Matching a wanted band gap among crystals that contain mercury

Which of 15 crystals that contain mercury has a band gap of 1.926 eV, within 0.100 eV? To find out, the band gap is calculated with G0W0@PBE in VASP, one candidate at a time. Before these calculations, the crystal structures were relaxed with r2SCAN.

The mean atomic mass of every candidate is already known and listed below.

```
candidate,structure,mean atomic mass (u)
ZnHgSeS,P3m1,94.25
HgF2,fluorite,79.53
AlInHgTe2S2,C2,94.53
Mg2Hg2SeS3,P3m1,78.12
Ga2HgSe4,I-4,93.70
In2HgTe4,I-42m,134.38
MgHgS2,R3m,72.25
HgPbSe2,P3m1,141.43
CaHgSO,P6_3mc,72.18
Cd2HgF6,P-3m1,59.93
Ga2HgS4,I-4,66.90
BaHgO2,R-3m,92.48
HgPbTe2,P3m1,165.75
Mg3HgSe2S2,P3m1,61.95
Ga2HgTe4,I-42m,121.49
```

Earlier results for crystals that contain mercury show that those with a higher mean atomic mass mostly have a smaller band gap. This guides the choice of the next candidate.

1. For Cd2HgF6, the first candidate, the result is 3.999 eV.
2. The value is above the target, so the next choice is Ga2HgTe4, with a higher mean atomic mass of 121.49 u, and it gives 0.970 eV.
3. A linear estimate from the last two results points to a mean atomic mass near 102.06 u. The closest remaining candidate is AlInHgTe2S2, with 94.53 u, and its result is 1.542 eV.
4. The last two results, taken along a straight line, suggest a mean atomic mass of about 76.43 u. Among the remaining candidates, Mg2Hg2SeS3 with 78.12 u lies closest. Its result is 1.063 eV.
5. The result for Mg2Hg2SeS3 moved away from the target, against the rule of thumb, so mean atomic mass is not all that counts. The search continues. Since the result is too low, the search turns to Mg3HgSe2S2, whose mean atomic mass is lower at 61.95 u. Its result is 1.929 eV.

This crystal meets the target, and the search stops here.